Which of 11 crystals of space group P-4m2 has a minimum optical phonon frequency of 44.4 cm⁻¹, to within 0.7 cm⁻¹? To answer this, the minimum optical phonon frequency is calculated for one candidate at a time, with AM05 in SIESTA.

Earlier calculations give the mean nearest-neighbour distance for every candidate, as set out in the following table.

| candidate | mean nearest-neighbour distance (Å) |
|---|---|
| NaAgHgTe2 | 2.8725 |
| YGaP2 | 2.4901 |
| ZnCdTe2 | 2.7222 |
| YGaN2 | 2.0770 |
| In4AsP3 | 2.5794 |
| KMgScN2 | 2.3032 |
| CdZnS2 | 2.4057 |
| GaInSb2 | 2.7273 |
| YGaAs2 | 2.5826 |
| ZnCdSe2 | 2.5244 |
| Ga2BiAs | 2.5816 |

Since earlier results for crystals of space group P-4m2 show the minimum optical phonon frequency mostly to be lower when the mean nearest-neighbour distance is larger, the candidates are chosen with this in mind.

For the first candidate, Ga2BiAs, the minimum optical phonon frequency comes out at 46.7 cm⁻¹. Since the value exceeds the target, the next candidate should have a larger mean nearest-neighbour distance. This is YGaAs2, at 2.5826 Å, which yields 44.3 cm⁻¹. This crystal is therefore the one we were looking for, and no further candidates need checking.